The aim is to find, among 11 crystals that contain ruthenium, a crystal whose bulk modulus is 219.79 GPa to within 7.00 GPa. The bulk modulus was computed with MACE-MPA-0 in MACE 0.3.16, one candidate at a time. Earlier calculations give the formation energy of every candidate. These values are collected in the table below.

```
candidate          formation energy (eV/atom)
ScRuBi2O6 (R3)                         -1.784
Al7Cu4Ru (Pmmm)                        -0.149
KLaRu2O6 (P4/mmm)                      -1.842
TiIr2RuO8 (Pmmm)                       -1.489
Ti3CoRuMo (P4mm)                       -0.426
TiCo3Ru3Mo (P4mm)                      -0.108
Sr2ScRuO6 (Fm-3m)                      -2.613
Ba2TiRuO6 (C2/m)                       -2.360
NiRu2 (P-62m)                           0.112
Lu2Co5RuB4 (Cmmm)                      -0.517
Ni2Pt3Ru5 (P2/m)                        0.117
```

Earlier results for crystals that contain ruthenium show that those with a higher formation energy mostly have a higher bulk modulus. We use this to guide the choice of candidates. A first calculation for KLaRu2O6 gives 172.68 GPa. This is below the target, so we turned to TiIr2RuO8, whose formation energy of -1.489 eV/atom is higher. Its result is 222.90 GPa. The search is complete: this is the crystal being looked for.